At which pressure does SnSiO4 (Cmmm) attain a minimum optical phonon frequency of 132.02 cm⁻¹, within 1.00 cm⁻¹? PBE calculations in the unnamed code address this. We considered exclusively the values 0, 2, 4 and 8 GPa.

At 2 GPa, the initial calculation yields 137.23 cm⁻¹. The value exceeds the target. Since a single run gives no direction, we try 4 GPa next, obtaining 132.07 cm⁻¹. This lies within the tolerance of the target, so the search ends after two runs.